## Pressure required for a target change in volume per atom in Si (diamond)

The question considered is which pressure brings the change in volume per atom of Si (diamond) to -2.1 %, with a tolerance of 0.3 %. It is answered by PBEsol calculations in VASP. The search is restricted to the computed settings, namely 2, 4, 6 and 8 GPa.

The first run, at 6 GPa, gives -5.5 %. As the result falls short of the target and its dependence is not yet known, a further run is made at 4 GPa. It gives -3.8 %. On a straight line through the last two results, the target lies at approximately 2.0 GPa. At 2 GPa, the closest available setting, the value is -2.0 %. The result is close enough to -2.1 %, so no further runs are needed. The search took three runs.